Identifying a crystal of specified formation energy among crystals that contain lithium

The task is to identify which of 13 crystals that contain lithium has a formation energy of -0.9483 eV/atom, within 0.1000 eV/atom. The formation energy is calculated with PBEsol in VASP, one candidate at a time.

The table below lists the mean nearest-neighbour distance of the candidates, taken from earlier calculations.

```
candidate   structure  mean nearest-neighbour distance (Å)
LiCu3O2         Pn-3m                               2.1633
LiCrO2           R-3m                               2.0230
Li2TaAgO4       P-6m2                               1.9956
NaLi2LaP2       P-3m1                               2.6651
Li2VBiO6         P4/m                               1.9895
LiZnGa2          P2/m                               2.6639
Na2Li2SeO        R-3m                               2.4004
LiLa2TaO6      P2_1/c                               2.0786
Li3Sb          P4/mmm                               2.9309
KLiTaNbSe6         R3                               2.5354
NaLiNb2S6         R32                               2.4438
LiInSn2O6          R3                               2.0571
CaLiHfNbO6      F-43m                               2.1418
```

The choice of candidates is guided by earlier results for crystals that contain lithium, in which a larger mean nearest-neighbour distance mostly accompanies a higher formation energy.

LiInSn2O6 is calculated first. Its formation energy is -1.7899 eV/atom. As the result falls short of the target, the next candidate should have a larger mean nearest-neighbour distance. NaLiNb2S6, at 2.4438 Å, is chosen and yields -0.9089 eV/atom. The search among the crystals is therefore complete, with this crystal meeting the target of -0.9483 eV/atom.